**Which of the crystals of three elements has the wanted maximum zone-centre phonon frequency without LO shift?**

Using UPET with PET-MAD-S 1.6, candidates from 10 crystals of three elements are calculated one by one until the maximum zone-centre phonon frequency without LO shift matches 190.9 cm⁻¹ within 20.0 cm⁻¹. From earlier calculations, the bulk modulus is already known for each candidate:

```
candidate  structure  bulk modulus (GPa)
Au2SnS3         Imm2               53.78
NbW2Mo2         Fmmm              185.69
Ca2ZnBi2        Ibam               35.68
Cs3Br2Cl       P-6m2               12.46
HfIrSi2       Pmn2_1              170.88
TaMoN2         P-6m2              251.93
ScAlN2        P4/mmm              216.00
WMoO4        P-42_1m              253.70
AlCuRu2      Heusler              209.22
Cd3Hg5S8        P3m1               56.50
```

Earlier results for crystals of three elements show that those with a higher bulk modulus mostly have a higher maximum zone-centre phonon frequency without LO shift, and this guides the choice. The first candidate is HfIrSi2, with a maximum zone-centre phonon frequency without LO shift of 389.2 cm⁻¹. That is too high, so the next candidate should have a lower bulk modulus: Au2SnS3, with 53.78 GPa. It gives 334.5 cm⁻¹. With the value above the target, Cs3Br2Cl is chosen for its lower bulk modulus of 12.46 GPa. It yields 129.2 cm⁻¹. Next, a linear estimate from the last two results gives a bulk modulus of about 24.88 GPa, so Ca2ZnBi2 (35.68 GPa) is calculated. It gives 194.1 cm⁻¹. This crystal matches the target of 190.9 cm⁻¹ within the tolerance, so it is the one we were looking for.